This section traces a search for the strain along [001] under uniaxial stress at which the volume per atom of MnFe2Co4Ni5 (Pmmm) equals 10.60 Å³, within 0.01 Å³, based on PBEsol calculations performed in the unnamed code. No settings other than 0, +1.2, +2.4 and +3.6 % were considered in the runs.

The first run, at +2.4 %, gives 10.64 Å³. The current value is too high, and the physics offers a clear guide here: stretching a crystal usually gives it more volume. Following this, the search turns to +1.2 %, where the value is 10.60 Å³. With the result now inside the tolerance, the search ends. It required two runs in all.